Aim: find the biaxial strain in the (100) plane at which BaTiO3 (P4mm) has a density of 5.696 g/cm³, within 0.007 g/cm³. Method: MACE-MPA-0, run in MACE 0.3.16. Runs are possible only at -1, -0.5, 0, +0.5 and +1 %.

At 0 %, the first calculation gives 5.763 g/cm³. So far the result is too high. It is known that stretching a crystal usually lowers its density. The search therefore moves to +1 %, which gives 5.692 g/cm³. That meets the target of 5.696 g/cm³ within the tolerance, so no further runs are needed.